### Selecting a crystal from the crystals that contain antimony by its band gap

We sought which of 10 crystals that contain antimony has a band gap of 0.5 eV, within 0.1 eV, calculating the band gap one candidate at a time with HSEsol in the unnamed plane-wave code. Structural relaxation preceded these calculations and was done with PBEsol.

The previously known mean atomic masses of the candidates are collected in the following table.

```json
[
  {"candidate": "Al6Sb3As2P (P31m)", "mean atomic mass (u)": 59},
  {"candidate": "Al4SbAs2P (Cm)", "mean atomic mass (u)": 51},
  {"candidate": "AlGa2SbAs2 (Imm2)", "mean atomic mass (u)": 73},
  {"candidate": "Al2InSb2As (Cm)", "mean atomic mass (u)": 81},
  {"candidate": "Zr4Sb4C (I4/mmm)", "mean atomic mass (u)": 96},
  {"candidate": "AlGa2SbN2 (Imm2)", "mean atomic mass (u)": 53},
  {"candidate": "NbSbO4 (Cmmm)", "mean atomic mass (u)": 46},
  {"candidate": "AlGa2Sb2As (P3m1)", "mean atomic mass (u)": 81},
  {"candidate": "Li3SbO4 (I4/mmm)", "mean atomic mass (u)": 26},
  {"candidate": "AlInSbAs (P3m1)", "mean atomic mass (u)": 85}
]
```

Among crystals that contain antimony, a higher mean atomic mass has mostly gone with a smaller band gap in earlier results, and the choice of candidates is guided by this. Calculated first, Zr4Sb4C has a band gap of 0.0 eV. Being too low, this led us to a candidate with a lower mean atomic mass, namely Al2InSb2As (81 u), for which the calculation gives 1.2 eV. On a linear estimate from the two most recent results, the target corresponds to a mean atomic mass near 90 u. The closest remaining candidate is AlInSbAs, at 85 u. Its result is 0.6 eV. As this value agrees with 0.5 eV within the tolerance, this is the crystal sought, and the search ends here.